## Dependence of the minimum direct gap of TiSiO4 (P2) on strain along [010] under uniaxial stress

The question is at which strain along [010] under uniaxial stress the minimum direct gap of TiSiO4 (P2) reaches 3.926 eV, within 0.004 eV. Calculations with PBEsol+U in SIESTA 5.4.2 answer it. Structural relaxation preceded these calculations and used r2SCAN. Calculations are available only at -3.6, -2.4, -1.2 and 0 %, so the answer must be chosen from these settings.

Starting at 0 % gives 3.899 eV. The opening run, at the outermost setting, returned a value that is too low. The remaining candidates all lie on one side of it, so -2.4 % follows, with a result of 3.957 eV. A straight line through the last two runs reaches the target near -1.1 %. The nearest available setting, -1.2 %, gives 3.928 eV. This agrees with the target of 3.926 eV within the tolerance, so the search ends after three runs.